## Crystals that contain scandium: selection by effective hole mass

The search covers 14 crystals that contain scandium, with the goal of an effective hole mass of 0.39 mₑ to within 0.04 mₑ. Candidates are calculated one by one with LDA as implemented in CP2K 2026.2. Structural relaxation was done separately, with r2SCAN, before the properties were calculated. Values of the band gap for the candidates are known from earlier calculations and are collected below.

| candidate | structure | band gap (eV) |
|---|---|---|
| Sc3Al3Ga2P8 | Cmm2 | 0.7 |
| ScZn3InO6 | R3m | 1.0 |
| Sc6AlGaN8 | C2 | 0.4 |
| Sc4InN5 | Immm | 0.5 |
| YSc4InN6 | Cm | 0.5 |
| ScAl2B5P8 | Cm | 0.4 |
| Sc2AlN3 | Immm | 0.3 |
| ScGa2In3N6 | C2/m | 1.0 |
| ScAl4Ga3N8 | Cm | 3.1 |
| ScZnInO4 | R3m | 1.7 |
| ScB4N5 | R3m | 1.3 |
| Sc6AlInN8 | P2 | 0.6 |
| Sc3Al3In2N8 | Cm | 1.8 |
| ScAlO3 | R3c | 4.6 |

In earlier results for crystals that contain scandium, those with a larger band gap mostly had a larger effective hole mass. The search relies on this trend when choosing candidates.

For the first candidate, Sc3Al3Ga2P8, the calculated effective hole mass is 1.49 mₑ.

The result lies above the target, so the search turns to Sc2AlN3, whose band gap of 0.3 eV is smaller. Its calculated value is 0.39 mₑ.

This is close enough to the target of 0.39 mₑ, and the search among the crystals ends here.